Problem: find the biaxial strain in the (0001) plane for which the band gap of MoN2 (P-6m2) equals 0.824 eV within a tolerance of 0.008 eV. Calculations use LDA in VASP. Consider only 0, +0.75, +1.5 and +2.25 %, since runs at any other setting are not possible here.

Start with 0 %. The result is 0.994 eV. At the outermost setting the value is too high. The remaining candidates all lie on one side, and the next is +1.5 %. This run gives 0.899 eV. A straight line through the last two runs reaches the target at about +2.68 %. The nearest available setting is +2.25 %, which gives 0.826 eV. The value is accepted. In total, three runs were made.